The task is to find, among 14 crystals of space group Pnma, one whose density is 14.1 g/cm³ to within 0.2 g/cm³. Each candidate is calculated in turn with SevenNet-l3i5 in SevenNet 0.13.0.

For each candidate, the mean atomic mass is known in advance. It is listed here.

| candidate | mean atomic mass (u) |
|---|---|
| Ni2Ge | 63 |
| GaIr | 131 |
| TiIrSi | 89 |
| HfSeO5 | 48 |
| WAsO5 | 48 |
| CdSnO3 | 56 |
| LaScO3 | 46 |
| ZrNbP | 72 |
| HfNbP | 101 |
| Ca3Au | 79 |
| MnB | 33 |
| MgCuP | 40 |
| HfPdSi | 104 |
| MnO2 | 29 |

Among crystals of space group Pnma, a higher mean atomic mass mostly goes with a higher density, according to earlier results. This helps us choose the next candidate.

Our first choice is HfPdSi, which gives 10.6 g/cm³. Since the value is too low, we look for a higher mean atomic mass. GaIr, at 131 u, gives 14.1 g/cm³. Since this crystal meets the target, the search is finished after two runs.